# Picking one of the crystals of space group P3m1 by its elastic constant C33

The task is to find a crystal with an elastic constant C33 of 470.3 GPa among 12 crystals of space group P3m1. A result within 10.0 GPa counts. We run MACE-MPA-0 in MACE, one candidate at a time. From earlier calculations, we have the following values of mean nearest-neighbour distance.

| candidate | mean nearest-neighbour distance (Å) |
|---|---|
| HfTa2NbCo6Ge2 | 2.50 |
| Zn3HgSeS3 | 2.41 |
| In4Ni3Cu3Ag2 | 2.62 |
| Zn2HgSeS2 | 2.43 |
| MgHg2Te3 | 2.85 |
| MgHgTeSe | 2.69 |
| ZnCdHgTe3 | 2.78 |
| Cu2SeS | 2.30 |
| AlCuPt | 2.55 |
| Co4PtRu2Si2Ge2 | 2.40 |
| Ta3Nb3CN2 | 2.17 |
| LiGaS2 | 2.27 |

For crystals of space group P3m1, past results show a trend. When the mean nearest-neighbour distance is larger, the elastic constant C33 is mostly lower. We let this guide the search. We begin with AlCuPt. Its calculated elastic constant C33 is 271.1 GPa. Since the value is too low, a crystal with a smaller mean nearest-neighbour distance is chosen next. This is LiGaS2, with 2.27 Å, and it gives 81.9 GPa. With LiGaS2, we got further from the target, not closer. The rule of thumb failed here. Other factors matter besides the mean nearest-neighbour distance. The search continues. With the result below the target, the search moved to Ta3Nb3CN2, whose mean nearest-neighbour distance is smaller at 2.17 Å, and obtained 470.9 GPa. We have found the crystal we were looking for. The search is over.